The aim here is to find, among 16 films with (110) faces that contain phosphorus, one with an ionisation energy of 5.523 eV to within 0.060 eV. Each candidate is calculated in turn using PBE in the unnamed code. For reference, the following table lists the mean nearest-neighbour distance of each candidate, taken from earlier calculations.

```
candidate,crystal structure,film,mean nearest-neighbour distance (Å)
In3As2P(110),–,"13 Å, P at the surface",2.6219
GaP(110),zinc blende,15.6 Å,2.3677
Ga2SbP(110),–,"9 Å, P at the surface",2.4726
MgSiP2(110),I-42d,8.1 Å,2.2927
B7As2P5(110),–,"11 Å, As at the surface",1.9473
Li5Zn7Ag2P7(110),–,"14 Å, Ag at the surface",2.4685
In2AsP(110),I-42d,17.2 Å,2.5942
NbP(110),I4_1md,14.2 Å,2.5004
B7P5N2(110),–,"11 Å, N at the surface",1.8039
In2SbP(110),–,"8 Å, Sb at the surface",2.6049
AlP(110),zinc blende,11.7 Å,2.3569
BP(110),–,"11 Å, P at the surface",1.9388
LiZnP(110),half-Heusler,6.1 Å,2.4365
InP(110),zinc blende,4.2 Å,2.5105
Ga5Sb3P2(110),–,"11 Å, P at the surface",2.5333
Cu2P2O7(110),C2/m,10.4 Å,1.6129
```

The choice is guided by earlier results for films with (110) faces that contain phosphorus: those whose mean nearest-neighbour distance is larger mostly have an ionisation energy that is lower.

Starting with MgSiP2(110), the calculation gives 5.365 eV.

That is too low, so we turn to a crystal with a smaller mean nearest-neighbour distance: BP(110), whose mean nearest-neighbour distance is 1.9388 Å. It gives 5.558 eV.

That makes it the crystal the search was after, and it ends after two runs.